We seek the pressure at which TiNbO4 (P-4m2) has a lattice parameter a of 3.443 Å, to within 0.001 Å. The lattice parameter a is calculated with PBEsol using VASP 6.6.1. Consider only 0, 1.5, 3 and 6 GPa, since runs at any other setting are not possible here.

We begin at 3 GPa and obtain 3.437 Å. The current result is too low. It is known that pressure usually shortens the lattice parameters. The search therefore moves to 1.5 GPa, which gives 3.443 Å. The value is accepted. In total, two runs were made.